Among 10 crystals that contain nitrogen, one with a transverse speed of sound of 3.62 km/s, within 0.08 km/s, was sought. Candidates were calculated one after another with PET-OMAD-S, using UPET 0.3.1.

The following table lists the volume per atom of every candidate, as obtained in earlier calculations.

```
candidate          volume per atom (Å³)
Ga4SbN3 (P-43m)                  14.961
HfNb3CN3 (Pm-3m)                 10.823
ScAl2BiN4 (R-3m)                 10.896
Ga3In2AsN6 (P3m1)                13.242
Sc2GaN3 (P-3m1)                  10.555
YSc6InN8 (C2/m)                  11.738
AlBN2 (P-4m2)                     8.067
YInN2 (R-3m)                     13.356
SiGe4SnN8 (Pm)                   12.549
Hf4C3N (Pm-3m)                   12.013
```

The search was guided by a trend seen earlier for crystals that contain nitrogen: where the volume per atom was larger, the transverse speed of sound was mostly lower.

1. For the first candidate, HfNb3CN3, the result was 4.01 km/s.
2. Too high. The search moved to a larger volume per atom and chose ScAl2BiN4, at 10.896 Å³, which gave 4.11 km/s.
3. Against expectation, ScAl2BiN4 moved the result away from the target, showing that the volume per atom did not settle the matter. To bring the value down, Hf4C3N was calculated next, its volume per atom being 12.013 Å³ and thus larger. The result was 3.61 km/s.

This crystal matched the target of 3.62 km/s, and the search was ended after three runs.